This entry identifies which of 11 single layers has an in-plane Young's modulus of 283.65 N/m, within 4.00 N/m. It calculates the in-plane Young's modulus for one candidate at a time with MACE-MPA-0 in MACE. Each candidate already has a calculated mean nearest-neighbour distance from earlier work, listed here:

| candidate | mean nearest-neighbour distance (Å) |
|---|---|
| ScFeCl6 | 2.45 |
| Ga2SeS | 2.43 |
| ZnCl2 | 2.51 |
| Al4TeSeS2 | 2.40 |
| C | 1.42 |
| Al6Te3SeS2 | 2.51 |
| HfTeSe | 2.76 |
| PtO2 | 2.06 |
| SiSe2 | 2.47 |
| HfSnS4 | 2.57 |
| GaS | 2.36 |

Earlier results for single layers show that those with a larger mean nearest-neighbour distance mostly have a lower in-plane Young's modulus. This guides the choice of candidates.

A calculation for Ga2SeS, the first candidate, gives an in-plane Young's modulus of 66.88 N/m.

Since the value lies below the target, the search picks C, whose mean nearest-neighbour distance of 1.42 Å is smaller. It gives 283.86 N/m.

This crystal is the one the search looks for, so the search stops here.